Selecting a crystal with a target volume per atom from crystals of space group P6/mmm

Among 14 crystals of space group P6/mmm, the aim was to find one with a volume per atom of 21.6 Å³ within 1.0 Å³. The volume per atom was calculated for one candidate at a time with PBE in the unnamed plane-wave code. For all candidates, the mean atomic mass had been determined previously. The values are listed below.

```
candidate  mean atomic mass (u)
CrB5                         18
SrZr2O3                      53
BeTe                         68
Nb2B3C                       38
K2TaO3                       51
CdTeO4                       51
Cs2Ga                       112
YCu2Sb3                      97
CsH6                         20
MgSn2O3                      52
In2S                         87
Cs2Ru                       122
Be7S                         12
TiCo                         53
```

Earlier results for crystals of space group P6/mmm showed that those with a higher mean atomic mass mostly had a larger volume per atom. This guided the choice of candidates.

Starting with CrB5, we obtained 6.8 Å³. The result was too low, so a crystal with a higher mean atomic mass was chosen next: BeTe, with a mean atomic mass of 68 u. It gave 21.1 Å³. This crystal was therefore the one sought, and the search ended.